## Finding a crystal with a chosen formation energy among crystals of space group Imm2

Here 12 crystals of space group Imm2 are checked one at a time for a formation energy of -1.24 eV/atom, to within 0.06 eV/atom, using PBEsol in VASP 6.6.1.

Already known for all candidates is the mean atomic mass, listed below.

| candidate | mean atomic mass (u) |
|---|---|
| TaVN2 | 65.0 |
| Al5Sb4P | 65.3 |
| Pd3Ru | 105.1 |
| HfMoP2 | 84.1 |
| Ge3Pb5O8 | 86.4 |
| YSc2AlInN5 | 39.1 |
| Hg2SiH2O5 | 51.1 |
| SrRu2SnO6 | 50.4 |
| Ga3Bi2As | 117.0 |
| Na3PN2O6 | 18.7 |
| Pb5Te2Se2S | 148.1 |
| Na2Li2AgBr2Cl3 | 43.4 |

In earlier results for crystals of space group Imm2, the formation energy was mostly higher where the mean atomic mass was higher. This helps decide which candidate to try. First up is Al5Sb4P, with a formation energy of -0.17 eV/atom. Since the result is too high, we turn to Na3PN2O6, which has a lower mean atomic mass (18.7 u). It gives -1.22 eV/atom. Found it after two runs. The search ends.